Using SIESTA with PBE, we search for the shear strain between [010] and [001] giving NbWCN (Pmm2) a mean nearest-neighbour distance of 2.194 Å, within 0.001 Å. Runs can only be done at 0, +2.25, +4.5 and +6.75 %.

The first run, at 0 %, gives 2.199 Å. Because the first run already sat at one end of the range and came out too high, the search can only move to one side. With +4.5 %, the result is 2.190 Å. Next, a linear estimate: about +2.5 %. The nearest available setting is +2.25 %, and it gives 2.194 Å. The search ends at +2.25 % with 2.194 Å, after three runs.